This search goes through 14 crystals of space group C2/m to find a minimum direct gap of 2.6 eV within 0.1 eV. The calculations use PBEsol in VASP, one candidate at a time.

The table below gives the formation energy of each candidate. All values come from earlier calculations.

```
candidate   formation energy (eV/atom)
Y6AlInN8                        -1.491
Al4CdSnO8                       -2.225
Ce3SnO8                         -2.997
Ru3OsAs8                        -0.377
Li2Nb4O11                       -2.632
ScIn3Cu4O8                      -1.489
Mg4ZrTiO8                       -3.012
LiBiO3                          -1.256
Mg2CdHg3O6                      -1.301
Ba2GeSnF12                      -3.101
KCu3S2                          -0.503
GaInS3                          -0.521
Ba2LaAg5S6                      -1.087
Sr2CaTeO6                       -2.503
```

Earlier results for crystals of space group C2/m show that those with a higher formation energy mostly have a smaller minimum direct gap. This guides the choice among the candidates. For ScIn3Cu4O8, the first candidate, the minimum direct gap is 0.8 eV. This result is too low, so the next candidate should have a lower formation energy. It is Li2Nb4O11, with a formation energy of -2.632 eV/atom, and gives 2.7 eV. This crystal meets the target within the tolerance. The search is complete.